**Finding the pressure at which KScHf2O6 (Amm2) reaches a target volume per atom**

The aim is the pressure at which KScHf2O6 (Amm2) has a volume per atom of 13.80 Å³, to within 0.04 Å³. Calculations use PET-MAD-S 1.6 in UPET 0.3.1. Only the settings 0, 2.5, 5, 7.5 and 10 GPa are available for calculation, and no values in between can be run.

The search begins at 7.5 GPa, with a result of 13.14 Å³. It is known that pressure lowers the volume per atom. Because the current value is too low, the next run used 2.5 GPa and obtained 13.54 Å³. A linear estimate puts the target at roughly -0.8 GPa, so the next run is at 0 GPa, the closest setting. It gives 13.77 Å³. This is within the tolerance. The search is complete after three runs.